Among 13 crystals of three elements, we look for a minimum direct gap of 1.9 eV. Anything within 0.1 eV will do. The minimum direct gap comes from PBE calculations in FLEUR, done for one candidate after another. Keep in mind where the structures come from. They were relaxed earlier with PBEsol. We already know the mean atomic mass for every candidate. Here it is:

| candidate | structure | mean atomic mass (u) |
|---|---|---|
| ZnAl2S4 | spinel | 35 |
| NaPbI3 | cubic perovskite | 122 |
| K2PtCl4 | P4/mmm | 59 |
| RuSbS | P2_1/c | 85 |
| ZnHg2Te3 | C2 | 142 |
| PbHF | half-Heusler | 76 |
| Mg3CdF8 | C2/m | 28 |
| Al4AsP3 | P-43m | 34 |
| Hf5SiN8 | F-43m | 74 |
| Mg4TeSe3 | P-43m | 58 |
| AlGa5N6 | P31m | 38 |
| LaYO3 | P-3m1 | 55 |
| Mg3Te2Se | P-3m1 | 68 |

We can use a trend seen in crystals of three elements. Those with a higher mean atomic mass mostly have a smaller minimum direct gap.

Candidate one is NaPbI3, with a result of 1.2 eV. Since the value is too low, a crystal with a lower mean atomic mass is chosen next. This is RuSbS, with 85 u, and it gives 1.1 eV. This is a setback. RuSbS took us away from the target, against the rule of thumb. The mean atomic mass alone does not decide the result. We go on. To bring the value up, the next candidate has a lower mean atomic mass: Mg3Te2Se (68 u). The result is 1.5 eV. A linear estimate from the last two results points to a mean atomic mass near 51 u. The closest remaining candidate is LaYO3, with 55 u. Its result is 4.0 eV. Fit a straight line to the last two points. The target falls at a mean atomic mass of roughly 66 u. We pick K2PtCl4 (59 u), the nearest one left. We get 1.9 eV. This crystal is the one we were looking for.